Target mean nearest-neighbour distance of Mn5Ir2Mo (Amm2): determination of the required biaxial strain in the (010) plane

Sought is the biaxial strain in the (010) plane at which Mn5Ir2Mo (Amm2) has a mean nearest-neighbour distance of 2.4504 Å, within 0.0008 Å. Calculations with PBEsol in VASP 6.6.1 are used. Only -1.6, -0.8, 0, +0.8 and +1.6 % are supported as settings for new runs.

At 0 %, a value of 2.4622 Å is obtained.

It is known that stretching a crystal usually moves its atoms apart. With the current value too high, −1.6 % was therefore chosen next, and 2.4502 Å was obtained. This is within the tolerance, and the search ends.